At what shear strain between [001] and [110] does the mean nearest-neighbour distance of Li2O (antifluorite) reach 1.977 Å, to within 0.001 Å? Calculations with PBEsol in Quantum ESPRESSO answer the question. Only certain settings are open to the calculations here, namely 0, +0.75, +1.5 and +2.25 %.

At 0 %, the starting point, the result is 1.984 Å. The search began at an extreme setting, and the result came out too high. That leaves settings on one side only. Trying +0.75 % next gives 1.977 Å. This falls within the tolerance of the target, and the search ends after two runs.